The question here is at which biaxial strain in the (11-20) plane the density of Mn3TeO6 (R-3) reaches 5.402 g/cm³, within 0.006 g/cm³. We answer it with PBEsol calculations in VASP. The settings we can run are -2.25, -1.5, -0.75 and 0 %, and those are the only ones available to us.

A first run at −2.25 % gives 5.486 g/cm³. The result is too high. It helps to recall that stretching a crystal usually lowers its density. Following that, we try −0.75 %, which gives 5.405 g/cm³. Close enough, so no further runs are needed.